# Identifying a crystal with a specified formation energy among crystals of space group P2_1/c

Which of 12 crystals of space group P2_1/c has a formation energy of −1.57 eV/atom, within 0.08 eV/atom? Candidates are calculated one at a time with PBEsol in SIESTA 5.4.2. The table lists the mean atomic mass of the candidates, which is already available.

| candidate | mean atomic mass (u) |
|---|---|
| ZrHfS4 | 66.3 |
| TaPO | 76.0 |
| TaSbO | 106.2 |
| TaAsO | 90.6 |
| VOF | 28.6 |
| TaNO | 70.3 |
| NaBO2 | 16.4 |
| TaSeN | 91.3 |
| ZnNiS4 | 42.1 |
| NbVSe4 | 76.6 |
| ZrGeO4 | 38.0 |
| TiO2 | 26.6 |

For crystals of space group P2_1/c, earlier results indicate that the formation energy is mostly higher when the mean atomic mass is higher. This rule guided the next choice. Starting with TiO2, the calculated formation energy is −3.21 eV/atom. The value is below the target, and NbVSe4, with a higher mean atomic mass of 76.6 u, is tried next. It gives −0.67 eV/atom. A straight line through the last two results puts the target at a mean atomic mass of about 58.9 u. Of the candidates left, ZrHfS4 comes nearest, with 66.3 u, and it gives −1.56 eV/atom. The result matches the target of −1.57 eV/atom, so this is the crystal sought. The search took three runs.